Target ionisation energy of AlGaInP3 (P3m1): scan over thickness of a film with (11-20) faces

We searched for the thickness of a film with (11-20) faces that brought the ionisation energy of AlGaInP3 (P3m1) to 5.459 eV, within 0.002 eV, using PBEsol calculations in VASP. Runs were limited to 4, 5.9, 7.9 and 9.9 Å, and the answer was sought among these settings only.

The first run, at 4 Å, gave 5.677 eV. The opening run sat at one end of the range of settings, and its result was too high. That left settings on one side only, and the run at 5.9 Å that followed gave 5.464 eV.

The result improved but still missed the target, so the search moved further, to 7.9 Å, giving 5.459 eV. That result was close enough to 5.459 eV, so the search stopped after three runs.

Each run described above appears in the table that follows, in the order in which it was carried out.

| thickness (Å) | ionisation energy (eV) |
|---|---|
| 4 | 5.677 |
| 5.9 | 5.464 |
| 7.9 | 5.459 |